Task for Ba2ZrTiO6 (Pmm2): tune the strain along [001] under uniaxial stress until the minimum direct gap hits 2.710 eV, within 0.004 eV. All runs use WC in SIESTA. The structures come from an earlier relaxation with r2SCAN, a different method from the one used here. The only settings we can calculate are -0.75, 0, +0.75 and +1.5 %.

First run at 0 %: 2.683 eV. That is too low, and one run does not show which way to go. A second run at -0.75 % gives 2.657 eV. Drawing a straight line through the last two points puts the target near +0.78 %. At +0.75 %, the nearest option, we obtain 2.709 eV. The value is close enough to 2.710 eV, so the search closes after three runs.